### Tuning the band gap of MoSeS (P-6m2) by strain along [11-20] under uniaxial stress

This run series determines the strain along [11-20] under uniaxial stress at which the band gap of MoSeS (P-6m2) reaches 0.751 eV, within 0.008 eV. Each run is an r2SCAN+rVV10 calculation in VASP. The calculations start from structures that had already been relaxed with PBE+D3(BJ). Runs are possible only at the following settings: -1.5, -1, -0.5 and 0 %.

The first run is at -1.5 %. It gives 0.843 eV. The first run used the setting at one end of the range, and its value is too high. Only settings on one side of it remain. The next run uses -1 %. It gives 0.819 eV.

A linear estimate from the last two runs puts the target near +0.42 %. The closest setting that can be used is 0 %. It gives 0.735 eV. The results at -1 % and 0 % bracket the target. The next run therefore uses -0.5 %, which lies between them. It gives 0.776 eV. No available setting meets the tolerance. The neighbouring settings -0.5 % and 0 % give results on either side of 0.751 eV. Of the two, 0 % comes closest, with 0.735 eV. Linear interpolation places the target near -0.20 %.

The table below lists all runs described above, in the order in which they were made.

| strain (%) | band gap (eV) |
|---|---|
| -1.5 | 0.843 |
| -1 | 0.819 |
| 0 | 0.735 |
| -0.5 | 0.776 |